## Searching crystals that contain indium for a target formation energy

The task is to find, among 9 crystals that contain indium, the one with a formation energy of -0.470 eV/atom within 0.020 eV/atom. Calculations with WC in SIESTA treat the candidates one by one. Each candidate comes with a known mean atomic mass, given below.

| candidate | structure | mean atomic mass (u) |
|---|---|---|
| HfIn3N4 | Pm-3m | 72 |
| Ta2InC | P6_3/mmc | 122 |
| InAgS2 | I4/mcm | 72 |
| In2Cu2Se3S | C2 | 78 |
| Y3InN4 | R-3m | 55 |
| In6SbAs5 | Cm | 99 |
| ScGaInBN4 | P2/m | 37 |
| In3SbAs2 | I-4m2 | 103 |
| AlInAs2 | R3m | 73 |

Earlier results for crystals that contain indium show that those with a higher mean atomic mass mostly have a higher formation energy. This guides the choice of candidates.

The first candidate is ScGaInBN4. Its formation energy is -0.689 eV/atom. Since the value lies below the target, the search picks Y3InN4, whose mean atomic mass of 55 u is higher. It gives -1.593 eV/atom. Against the rule of thumb, Y3InN4 lands further from the target. The mean atomic mass is not all that counts. Since the value lies below the target, the search picks Ta2InC, whose mean atomic mass of 122 u is higher. It gives -0.469 eV/atom. The search ends here, after three runs, with this crystal as the answer.